I am searching for the biaxial strain in the (001) plane that brings the volume per atom of ScInN2 (C2/m) to 11.853 Å³, within 0.020 Å³. Each run is a PET-MAD-S 1.6 calculation in UPET. The settings open to me are -1, -0.5, 0, +0.5 and +1 %, and nothing else.

Run 1 at +0.5 %: 12.015 Å³. Result is too high. From physics, stretching a crystal usually gives it more volume. Next I ran 0 %, and it gave 11.941 Å³.

Drawing a straight line through the last two points puts the target near -0.59 %. At -0.5 %, the nearest available, the result is 11.865 Å³. Good enough: the result is within tolerance, and I made three runs in total.